## Setting the volume per atom of GaInTeSe2 (R3m) by varying the pressure

Sought: the pressure that brings the volume per atom of GaInTeSe2 (R3m) to 23.093 Å³, within 0.070 Å³. Each run uses PBE+D3(BJ) in GPAW. The choice is limited to 0, 1, 2 and 3 GPa, since calculations are possible at these settings and at no others.

At 0 GPa, the first calculation gives 24.465 Å³. It is known that pressure lowers the volume per atom. Because the current value is too high, the next run used 1 GPa and obtained 23.949 Å³. By a straight line through the last two runs, the target lies at about 2.7 GPa. Taking the nearest setting, 3 GPa, the result is 23.132 Å³. This is within the tolerance. The search is complete after three runs.